The aim is to find the biaxial strain in the (001) plane that brings the mean nearest-neighbour distance of RuAs2 (Pnnm) to 2.4738 Å within 0.0030 Å. We calculate this with PBEsol in Quantum ESPRESSO 7.5. We compute this quantity only at 0, +0.8, +1.6 and +2.4 %.

The first run, at +2.4 %, gives 2.4933 Å. The value so far is too high. Since stretching a crystal usually moves its atoms apart, the next run uses +0.8 %, which gives 2.4553 Å. The straight line through the two most recent points crosses the target at roughly +1.58 %. Running at +1.6 %, as close as the settings allow, gives 2.4741 Å. This run satisfies the tolerance and completes the search.